The aim is a volume per atom of 12.33 Å³ (tolerance 0.04 Å³) for Zr3Hf2N5 (C2/m), to be reached by adjusting the biaxial strain in the (010) plane. All runs are carried out with UPET 0.3.1 at the PET-OMat-S level. Calculations are available only at the settings -2.4, -1.2, 0, +1.2 and +2.4 %.

A first calculation is made at 0 %, with the result 11.95 Å³. Because stretching a crystal usually gives it more volume, a value that is too low indicates on which side the search should continue. Accordingly, +2.4 % is tried next, and 12.32 Å³ is obtained. Agreement with the target within the tolerance is reached, and the search is closed, two runs having been made.